Among 11 crystals that contain germanium, one with a mean nearest-neighbour distance of 2.5467 Å, within 0.0300 Å, is sought. The mean nearest-neighbour distance is obtained with PBE in CP2K 2026.2, one candidate per run.

For each candidate, the mean atomic mass is available in advance:

| candidate | structure | mean atomic mass (u) |
|---|---|---|
| TiIrGe2 | Pmn2_1 | 96.34 |
| HfSiGe2 | P-4m2 | 87.96 |
| Cr3Ge | Cu3Au type | 57.15 |
| Ge2SnPb | R3m | 117.79 |
| Mg2ZrGeO6 | R3 | 30.85 |
| Zr2SiGeO8 | Pmmm | 34.26 |
| AlInGeSnO6 | R3 | 42.91 |
| Zr4CdGeC2 | P-6m2 | 71.74 |
| Ge2BiSb3S8 | C222 | 69.71 |
| Si7Ge8C | Cm | 49.35 |
| Ge7Pb | Amm2 | 89.45 |

Earlier results for crystals that contain germanium show that those with a higher mean atomic mass mostly have a larger mean nearest-neighbour distance. This guides the choice of the next candidate. Starting with Zr4CdGeC2, the result is 2.4985 Å. The value falls short of the target, so the search moves to a higher mean atomic mass. HfSiGe2, at 87.96 u, gives 2.5036 Å. To bring the value up, TiIrGe2 is calculated next, with a higher mean atomic mass of 96.34 u. It yields 2.5392 Å. This is within the tolerance. The search ends after three runs with this crystal.